Question: at which thickness of a film with (110) faces does the surface energy of TaC (rock salt) reach 3.670 J/m², within 0.009 J/m²? We answer this with PBEsol calculations in the unnamed code. Only the settings 4.7, 7.8, 11 and 14.1 Å are available for runs.

The search begins at 11 Å, with a result of 3.614 J/m². The value is below the target. To find the direction, a second run is made at 7.8 Å. The result is 3.667 J/m². The result falls within the tolerance. The search is done, with two runs in total.